The strain along [001] under uniaxial stress required for Mg2Si (antifluorite) to have a transverse strain of 0.55 %, within a tolerance of 0.05 %, is found through a series of PW91 calculations in VASP. Calculations are available only at the settings -3, -1.5, +1.5 and +3 %.

A first calculation at +3 % yields -0.46 %.

The value obtained so far is too low. Since a crystal that is stretched in one direction usually shrinks across it, the next run uses -1.5 %, which gives 0.26 %.

By a linear estimate through the last two points, the target lies at about -3.3 %. The next run therefore uses -3 % and gives 0.54 %.

This value lies within the tolerance of the target, so the search stops here.